### Locating the biaxial strain in the (0001) plane at which GaCuSe2 (P6_3/mmc) reached the desired strain normal to the plane

The question was at which biaxial strain in the (0001) plane the strain normal to the plane of GaCuSe2 (P6_3/mmc) would reach −0.50 %, within 0.10 %. Calculations with MACE-MPA-0 in MACE 0.3.16 were used to answer it. Calculations could be performed at -3, -1.5, +1.5 and +3 %, and at these settings alone.

The search began at −1.5 %, where the value came out at 0.55 %.

Because a crystal that is stretched in a plane usually gets thinner across it, and the value up to this point was too high, +1.5 % was taken as the next setting. It yielded −0.54 %.

The result was therefore close enough to the target of −0.50 %, and no further runs were made.

Between the runs, a value of exactly −0.50 % was estimated to lie at about +1.39 %.